The question was which of 10 crystals of space group P-4m2 that contain selenium had a minimum direct gap of 1.615 eV, within 0.070 eV. The minimum direct gap was calculated for one candidate at a time with G0W0@PBE in VASP 6.6.1. Prior to these calculations, PBEsol had been used to relax the crystal structures. For all candidates, the mean atomic mass had already been established. It is listed below.

```
candidate  mean atomic mass (u)
ZnPbSe2                   107.6
Zn2TeSe                    84.3
Cd2SeS                     84.0
ZnCdSe2                    83.9
KLiH2Se2                   34.3
CsMgAgSe2                  84.6
Zn4Te3Se                   90.4
MgZnSe2                    61.9
CsKMgSe2                   70.9
Be4Te3Se                   62.2
```

Among crystals of space group P-4m2 that contain selenium, earlier results had shown that a higher mean atomic mass was mostly accompanied by a smaller minimum direct gap. I used this to choose the next candidate. The search began with CsMgAgSe2, which gave 1.135 eV. The result was too low. A candidate with a lower mean atomic mass was therefore chosen, CsKMgSe2 at 70.9 u, and it gave 3.185 eV. Based on a linear estimate from the last two results, the target corresponded to a mean atomic mass of about 81.4 u. Next came ZnCdSe2, the nearest remaining candidate (83.9 u), which gave 1.580 eV. The search therefore ended with this crystal, which came within the tolerance of the target.